The aim is to identify, among 15 crystals of space group Pm-3m, one with a linear thermal expansion coefficient at 300 K of 31.37 ×10⁻⁶/K (within 1.00 ×10⁻⁶/K), calculating candidates one after another with PET-OMAD-S in UPET. Listed below is the Debye temperature for each candidate, as known from earlier calculations.

| candidate | elastic Debye temperature (K) |
|---|---|
| Mg8GeSn3 | 303.5 |
| Na4I3Br | 168.8 |
| Ca3GeN | 432.1 |
| BaSr3O4 | 386.1 |
| Rb4BrCl3 | 163.2 |
| LiAg3Br4 | 159.7 |
| Ba4TeS3 | 220.7 |
| ZrIn3N4 | 478.7 |
| Hf3TiN4 | 532.5 |
| Sc3TiN4 | 941.3 |
| ZrTi3C4 | 764.7 |
| Y4BiAs3 | 290.4 |
| ZrTi3N4 | 759.6 |
| TaO | 479.3 |
| MgNi3C | 508.1 |

The choice of candidates was guided by earlier results for crystals of space group Pm-3m, in which those with a higher Debye temperature mostly show a smaller linear thermal expansion coefficient at 300 K. First in line is ZrTi3N4, yielding 7.34 ×10⁻⁶/K. Since the value is below the target, the next choice is Mg8GeSn3, whose Debye temperature is lower at 303.5 K. The result is 15.63 ×10⁻⁶/K. Below target. Next is LiAg3Br4, chosen for its lower Debye temperature (159.7 K), with the result 31.18 ×10⁻⁶/K. Hence this crystal is the one being looked for, and no further candidates need to be examined.